### Finding the share of Li replaced by Na that gives LiCl (rock salt) a chosen shear modulus

Our question is at what share of Li replaced by Na the shear modulus of LiCl (rock salt) reaches 19.3 GPa, allowing a tolerance of 0.5 GPa. To answer it, we run calculations with PBEsol in VASP. Only 0, 25, 50, 75 and 100 % are available as settings for the runs, and any answer must be chosen from among them.

A first run at 75 % gives us 16.6 GPa. That lies below the target, and one run alone cannot tell us the direction. A second run at 50 % gives 18.4 GPa. We moved the right way, but the target has not been reached yet. The next run, further on at 25 %, gives 20.7 GPa. Since 25 % and 50 % are neighbours and the target 19.3 GPa lies between their results, there is nothing left to try, and neither result is close enough. The best we can offer is 50 %, with 18.4 GPa. A straight line through the two results reaches the target at roughly 40 %.